Among 10 crystals of three elements, we look for one with a bulk modulus of 35.7 GPa, within 7.0 GPa. The bulk modulus is calculated with PBE using GPAW 26.7.0, for one candidate after another. The following table shows the mean nearest-neighbour distance of the candidates, as found in earlier calculations.

| candidate | structure | mean nearest-neighbour distance (Å) |
|---|---|---|
| Mg8SiSn3 | Pm-3m | 2.85 |
| ZrSiO4 | F-43m | 1.69 |
| TiTaRu2 | P4/mmm | 2.69 |
| WMoSi4 | P4/nmm | 2.61 |
| Cs5RbBr6 | P2/m | 3.75 |
| SnPb3Te4 | P4/mmm | 3.24 |
| CaSnO3 | cubic perovskite | 2.20 |
| LiMgSn | half-Heusler | 2.78 |
| WMo2Si6 | C222 | 2.57 |
| AlBAs2 | P3m1 | 2.20 |

The choice is guided by earlier results for crystals of three elements. In these, a larger mean nearest-neighbour distance mostly comes with a lower bulk modulus. Our first choice is CaSnO3, and its bulk modulus turns out to be 150.6 GPa. This is above the target. A larger mean nearest-neighbour distance should help. Mg8SiSn3 has a mean nearest-neighbour distance of 2.85 Å, and its result is 43.8 GPa. This is too high, so a crystal with a larger mean nearest-neighbour distance comes next: SnPb3Te4, with 3.24 Å. It gives 39.4 GPa. This crystal therefore meets the target, and the search stops after three runs.